### Tuning the mean nearest-neighbour distance of GaBAs2 (R3m) by adjusting the biaxial strain in the (0001) plane

This search looks for the biaxial strain in the (0001) plane that brings the mean nearest-neighbour distance of GaBAs2 (R3m) to 2.193 Å, with a tolerance of 0.001 Å, using revPBE calculations run in GPAW 26.7.0. The available settings for this search are -2.25, -1.5, -0.75 and 0 %, so the answer has to be taken from these alone.

The initial setting is −0.75 %, and it gives 2.205 Å.

Because stretching a crystal usually moves its atoms apart, a result that is too high tells us which side of the range to try next. We therefore choose −1.5 % and obtain 2.199 Å.

Drawing a straight line through the two most recent points gives roughly −2.25 % for the target. The closest setting we can use is −2.25 %, and it yields 2.194 Å.

The search is therefore complete after three runs.